### Search over strain along [110] under uniaxial stress for a specified mean nearest-neighbour distance of BAs (zinc blende)

At what strain along [110] under uniaxial stress does BAs (zinc blende) have a mean nearest-neighbour distance of 2.033 Å, within 0.001 Å? This is determined by calculation, using GFN1-xTB in tblite. For this study, calculations are possible at -2.25, -1.5, -0.75 and 0 % and at no other setting.

Starting at 0 %, the value obtained is 2.039 Å. The value so far is too high. Since stretching a crystal usually moves its atoms apart, the next setting is -0.75 %, on the side this indicates. It gives 2.033 Å. That is close enough to the target, and the search stops at this point.